The task is to find the biaxial strain in the (001) plane at which TiNbCN (Cm) has a volume per atom of 10.34 Å³, to within 0.02 Å³, using calculations with r2SCAN in VASP. The calculations in this exercise can only be run at the following settings: -1.5, -0.75, 0, +0.75 and +1.5 %.

As a starting point we take 0 %, and the result is 10.44 Å³. Our current result is too high, and we know that stretching a crystal usually gives it more volume. This tells us which side of the range to search, and the next run, with -1.5 %, gives 10.23 Å³.

If we draw a straight line through the two most recent results, it meets the target near -0.71 %. We therefore run at -0.75 %, the closest setting we can use, and get 10.34 Å³. Since the value now falls within the tolerance, no further runs are needed, and the search finishes after three runs.